The target is a band gap of 1.95 eV for SrGeO3 (R32), with a tolerance of 0.03 eV. The setting varied is the pressure. Each run uses PBE in the unnamed plane-wave code. Calculations could be carried out at 0, 5, 10, 15 and 20 GPa and at no other settings.

The first run, at 0 GPa, gives 1.36 eV. Since the first setting lies at one end of the range, a result that is too low leaves only one side open. The search moves to 5 GPa. This run gives 1.55 eV.

The last two runs suggest, on a straight line, a setting of about 15.5 GPa. The closest available choice is 15 GPa, which gives 1.85 eV. A linear estimate from the last two points puts the target near 18.3 GPa. We run at 20 GPa, the closest setting available. The result is 1.97 eV. This value meets the target of 1.95 eV within the tolerance. The search is complete.